The aim is to find, among 13 films with (10-10) faces, one with a band gap of 1.252 eV to within 0.070 eV. Candidates are calculated one after another using WC in SIESTA. Each candidate's mean nearest-neighbour distance, from earlier calculations, appears in the table below.

```
candidate        crystal structure                     film  mean nearest-neighbour distance (Å)
HgS(10-10)                wurtzite                    3.6 Å                                2.479
Na2LiF3(10-10)               P-3m1                   11.0 Å                                2.072
Zn3CdO4(10-10)                   –  11 Å, Cd at the surface                                1.984
Ag5Au(10-10)                     –   7 Å, Au at the surface                                2.845
ZnSnF6(10-10)                  R-3                    7.6 Å                                1.956
ZnO(10-10)                       –  11 Å, Zn at the surface                                1.932
AlAg5(10-10)                     –   7 Å, Al at the surface                                2.740
Cd3Se2S(10-10)                   –   11 Å, S at the surface                                2.542
CuAuSn2(10-10)               P-3m1                    7.3 Å                                2.649
InAg5(10-10)                     –   7 Å, In at the surface                                2.849
NiTe(10-10)              NiAs type                   13.8 Å                                2.610
Cd3TeSe2(10-10)                  –  11 Å, Te at the surface                                2.654
Ag(10-10)                        –   7 Å, Ag at the surface                                2.844
```

Guided by earlier results for films with (10-10) faces, in which a larger mean nearest-neighbour distance mostly came with a smaller band gap, the search picks its candidates accordingly. The first candidate is Ag5Au(10-10), with a calculated band gap of 0.000 eV. The value is below the target. Moving to a smaller mean nearest-neighbour distance, the search turns to Cd3Se2S(10-10) (2.542 Å), which gives 1.385 eV. A linear estimate puts the target at a mean nearest-neighbour distance of about 2.571 Å. Of the remaining crystals, NiTe(10-10) is nearest, at 2.610 Å, and it yields 0.000 eV. The search ended without a match. Based on the results gathered and the rule that guided the search, the wanted crystal was expected to have a mean nearest-neighbour distance between 2.542 Å and 2.610 Å, yet none of the untried candidates fell within that range. The closest result was that of Cd3Se2S(10-10), at 1.385 eV.